At which pressure does the volume per atom of NaAu2 (cubic Laves) come to 20.22 Å³, within 0.10 Å³? Calculations with PBE in CP2K answer this. Only the settings 0, 2.5, 5, 7.5 and 10 GPa can be used for the calculations.

The first run, at 0 GPa, gives 20.82 Å³. So far the result is too high. It is known that pressure lowers the volume per atom, and this points to 5 GPa as the next setting. That run gives 19.67 Å³. From the last two runs, a linear estimate places the target near 2.6 GPa. The run at 2.5 GPa, the nearest available setting, gives 20.20 Å³. This is within the tolerance, so the search ends here after three runs.